This search concerns NbC (rock salt): which biaxial strain in the (111) plane brings its Drude plasma energy to 7.52 eV, within 0.01 eV? Each run is a calculation with AM05 in VASP. Runs can be carried out at the following settings only: -0.8, 0, +0.8 and +1.6 %.

At 0 %, the first calculation yields 7.48 eV.

Since the result lies below the target and the direction is not yet known, a second run is made at +1.6 %, giving 7.39 eV.

By a linear estimate from the last two runs, the target lies near -0.71 %. The closest available setting, -0.8 %, gives 7.54 eV.

Result: no setting found. The target (7.52 eV) lies between the values from -0.8 % and 0 %, two neighbouring settings, and both miss the tolerance. The closest value is 7.54 eV, from -0.8 %. A linear estimate between them gives about -0.53 %.